Finding a crystal with a target net spin moment per atom among crystals with the half-Heusler structure that contain silicon

The task is to pick, from 11 crystals with the half-Heusler structure that contain silicon, a crystal whose net spin moment per atom is 0.46 μB, within 0.04 μB. The net spin moment per atom is computed with PBEsol in Quantum ESPRESSO, one candidate after another.

The density of states near the Fermi level values below come from earlier calculations, one for each candidate.

| candidate | DOS within 0.2 eV of the Fermi level (states/eV per atom) |
|---|---|
| CoMoSi | 1.313 |
| TiVSi | 1.076 |
| MnAgSi | 0.237 |
| VWSi | 0.781 |
| MnHgSi | 0.480 |
| NiMoSi | 1.075 |
| HfCoSi | 1.404 |
| VNiSi | 1.327 |
| VPtSi | 0.802 |
| MnAuSi | 0.202 |
| MnPtSi | 0.358 |

Among crystals with the half-Heusler structure that contain silicon, the earlier results show a trend: a higher density of states near the Fermi level mostly comes with a smaller net spin moment per atom. This tells us where to look.

Starting with HfCoSi, the calculated net spin moment per atom is 0.27 μB. That is too low, so the next candidate should have a lower density of states near the Fermi level: CoMoSi, with 1.313 states/eV per atom. It gives 0.20 μB. With CoMoSi the value went the wrong way, contrary to the expected trend. The density of states near the Fermi level clearly does not determine everything. Since the result is too low, I moved to a crystal with a lower density of states near the Fermi level, namely NiMoSi (1.075 states/eV per atom), which gives 0.46 μB. That is within tolerance, so this crystal is the answer to the search.